**Tuning the volume per atom of AlIn2N3 (P3m1) by strain along [0001] under uniaxial stress**

At which strain along [0001] under uniaxial stress does the volume per atom of AlIn2N3 (P3m1) reach 13.613 Å³, within 0.005 Å³? LDA calculations in CP2K answer this. Calculations are available only at 0, +0.5, +1 and +1.5 %.

A first calculation at 0 % yields 13.547 Å³.

The value so far is too low. Since stretching a crystal usually gives it more volume, the next run uses +0.5 %, which gives 13.579 Å³.

By linear estimate from the last two runs, the target lies near +1.03 %. The run at +1 %, the closest setting available, gives 13.610 Å³.

This is within the tolerance of the target, and the search ends after three runs.